Calculations with r2SCAN in the unnamed plane-wave code are used to find the thickness of a film with (11-20) faces at which the mean nearest-neighbour distance of Mg4Se3S (P-6m2) comes to 2.5149 Å, allowing a deviation of 0.0010 Å. It should be understood that results can be obtained solely at 4.5, 6.7, 8.9 and 11.1 Å.

A first calculation at 4.5 Å yields 2.5046 Å.

The first run used a setting at one end of the available range, and its result was too low. Only settings on one side therefore remain, and the next run uses 6.7 Å, which gives 2.5151 Å.

The result is thus close enough to the target, and the search is complete after two runs.